The aim was to find which of 9 crystals of space group I-4 has a minimum direct gap of 3.79 eV to within 0.10 eV. Candidates were calculated one after another with the unnamed code at the r2SCAN level. The atomic positions and cell parameters had been optimized with PBE before these calculations were performed. The table below summarizes the mean atomic mass of the candidates, which was known prior to the search.

| candidate | mean atomic mass (u) |
|---|---|
| HfSi5N8 | 30.78 |
| Ga2CdS4 | 54.30 |
| Cd4SiGeO8 | 48.45 |
| Ga2CdTe4 | 108.89 |
| ZrSi5N8 | 24.55 |
| Mg4SiGeO8 | 23.28 |
| Ga2CdSe4 | 81.11 |
| Zn4SiGeO8 | 35.02 |
| Si5GeN8 | 23.22 |

For crystals of space group I-4, earlier results indicate that the minimum direct gap is mostly smaller when the mean atomic mass is higher. This relation was applied in selecting the candidates.

1. The first candidate was Mg4SiGeO8, for which a minimum direct gap of 4.23 eV was obtained.
2. This result is too high, so a crystal with a higher mean atomic mass was chosen next: Zn4SiGeO8, whose mean atomic mass is 35.02 u. It gave 2.88 eV.
3. According to a linear estimate, the target corresponded to a mean atomic mass of about 27.11 u. The next candidate was ZrSi5N8 (24.55 u), which gave 3.79 eV.

This crystal matches the target of 3.79 eV within the tolerance and was accordingly taken as the result of the search.